Finding the pressure that gives NaZn2TlF6 (Pmm2) a chosen lattice parameter c

The question is which pressure brings the lattice parameter c of NaZn2TlF6 (Pmm2) to 3.95 Å, within 0.01 Å. Calculations with WC in GPAW 26.7.0 answer it. Runs are possible only at 0, 2.5, 5 and 7.5 GPa.

Run one is at 0 GPa. It gives 4.06 Å. So far the result is too high. Since pressure usually shortens the lattice parameters, the next setting is 2.5 GPa. It gave 4.02 Å. A straight line through the last two runs reaches the target near 6.9 GPa. The nearest available setting is 7.5 GPa. It gives 3.95 Å. This matches the target within the tolerance. The search ends here.

The runs are collected below. They are listed in the order they were carried out.

\begin{tabular}{lr}
\hline
pressure (GPa) & c (Å) \\
\hline
0 & 4.06 \\
2.5 & 4.02 \\
7.5 & 3.95 \\
\hline
\end{tabular}